Which strain along [100] under uniaxial stress gives Zn2Cd3HgS6 (Cm) a band gap of 1.227 eV, within 0.005 eV? We find out by calculation with SCAN in VASP. The crystal structures were relaxed beforehand with r2SCAN. Runs are available only at -1.2, 0, +1.2 and +2.4 %.

First run: at 0 %, the result is 1.258 eV. We are above the target. To learn the direction, a second run is needed. At +2.4 % it gives 1.194 eV. Fitting a straight line to the last two runs gives about +1.2 %. So the next run is at +1.2 %. It gives 1.228 eV. This falls within the tolerance. No further runs are needed.

Below, each run appears once, in the order in which it was made.

\begin{tabular}{lr}
\hline
strain (\%) & band gap (eV) \\
\hline
0 & 1.258 \\
2.4 & 1.194 \\
1.2 & 1.228 \\
\hline
\end{tabular}